Protocol: setting the maximum atomic spin moment of VBiTe4 (P2/m) through the biaxial strain in the (001) plane

At which biaxial strain in the (001) plane does the maximum atomic spin moment of VBiTe4 (P2/m) reach 0.95 μB, within 0.01 μB? This is answered by calculations with PBEsol in GPAW. We can perform runs at -3.6, -2.4, -1.2 and 0 %, but at no other settings.

At -2.4 %, the starting point, the calculation gives 0.98 μB. The result exceeds the target. With only one run the direction is unclear, so 0 % is tried as a second point and gives 1.05 μB.

The last two runs, joined by a straight line, point to roughly -3.4 %. The closest setting that can be used is -3.6 %, and it yields 0.95 μB. The deviation from the target is now within the tolerance. The search therefore ends after three runs.